# Searching crystals that contain lead for a target minimum direct gap

13 crystals that contain lead are candidates. Target minimum direct gap: 0.493 eV, within 0.100 eV. Each is calculated in turn with r2SCAN in VASP. Geometries come from an earlier relaxation with PBE. Known mean atomic mass of the candidates:

| candidate | mean atomic mass (u) |
|---|---|
| PbAs2S4 (Pnma) | 69 |
| SnPbB2O6 (R-3) | 44 |
| Zn3WPb3Sb2O14 (P321) | 64 |
| Pb3TeSe2 (C2/m) | 151 |
| Sr2TiPbO6 (P4/mmm) | 53 |
| SnPbTeSe (R3m) | 133 |
| Pb3TeSeS (Imm2) | 143 |
| K2Si2Pb2O7 (P-3) | 51 |
| Ag2SiPbS4 (C2/m) | 72 |
| Si5Ge6Pb (Cm) | 65 |
| Mg2Pb (antifluorite) | 85 |
| Sn2Pb3SeS4 (R3m) | 107 |
| Pb3Te2Se (P-3m1) | 159 |

In earlier results for crystals that contain lead, the minimum direct gap is mostly smaller when the mean atomic mass is higher. This is used to pick candidates.

PbAs2S4 first: 1.075 eV. This is too high, so a crystal with a higher mean atomic mass is taken next: Ag2SiPbS4, whose mean atomic mass is 72 u. It gives 0.893 eV. To bring the result down, Mg2Pb was tried, having a higher mean atomic mass of 85 u. It gives 0.432 eV. It is within tolerance, so this is the crystal sought.